# Tuning the mean nearest-neighbour distance of Cr2CoO4 (spinel) through the biaxial strain in the (001) plane

The aim of this part of the work was to locate the biaxial strain in the (001) plane for which the mean nearest-neighbour distance of Cr2CoO4 (spinel) equals 1.9715 Å within a tolerance of 0.0009 Å. The calculations were carried out with rigid-ion Morse in LAMMPS. Since runs are possible only at -2.4, -1.6, -0.8 and 0 %, the answer is restricted to these values.

We began at 0 %, where the calculation yields 1.9836 Å.

It is known that stretching a crystal usually moves its atoms apart. As the current result was too high, this pointed to −1.6 % as the next setting, and the run there gave 1.9713 Å.

The result is thus within the tolerance, and the search concluded after two runs in total.